To find which of 10 crystals of space group I4mm came to a formation energy of -1.642 eV/atom, within 0.070 eV/atom, candidates were calculated singly in VASP with PBEsol.

The following table gives the known mean atomic mass of each candidate.

| candidate | mean atomic mass (u) |
|---|---|
| Y2Sc4InN7 | 40.8 |
| AgAuSn | 141.2 |
| ZrTi3CrN5 | 35.7 |
| TiVHg | 99.8 |
| TiTaNbN3 | 60.6 |
| BaCaIrO4 | 61.9 |
| Fe2Co2NiRu | 64.9 |
| Ti3Al2Cu2 | 46.4 |
| LaRuSi3 | 64.8 |
| BaRh2AsP | 89.8 |

For crystals of space group I4mm, earlier results indicated that the formation energy was mostly higher where the mean atomic mass was higher. This rule guided the search.

For the first candidate, Fe2Co2NiRu, the result was 0.066 eV/atom.

Since the value exceeded the target, the next candidate was ZrTi3CrN5, with a lower mean atomic mass of 35.7 u. Its result was -1.626 eV/atom.

This was the crystal sought, and the search ended after two runs.